For WN (WC type), I searched for the biaxial strain in the (0001) plane that sets its volume per atom to 10.286 Å³, within 0.020 Å³, using PET-MAD-S 1.6 in UPET 0.3.1. The settings available to me were limited to -1.2, 0, +1.2 and +2.4 %.

I started at +2.4 % and got 10.425 Å³.

So far the value was too high. It is well established that stretching a crystal usually gives it more volume, so the next setting to try was 0 %, and it gave 10.133 Å³.

By a straight line through the last two points, the target should lie around +1.3 %. At +1.2 %, the nearest setting, the result is 10.274 Å³.

That is close enough to the target of 10.286 Å³, so the search ends after three runs.